Our target is an in-plane stress of -3.07 GPa for PbTiO3 (P4mm), within 0.30 GPa, and the setting to vary is the biaxial strain in the (100) plane. Each run is a PET-OMat-S calculation in UPET 0.3.1. The choice is limited, as the calculations can be carried out only at -2.4, -1.2, +1.2 and +2.4 %.

We begin at +2.4 %, which yields 2.35 GPa. So far the value is too high. Since more stretching needs more tensile stress, the next setting to try is -1.2 %, which gives -1.40 GPa.

Drawing a straight line through the two most recent results puts the target near -2.8 %. We run at -2.4 %, the closest setting on offer, and get -2.90 GPa. The result is within the tolerance, so the search finishes after three runs.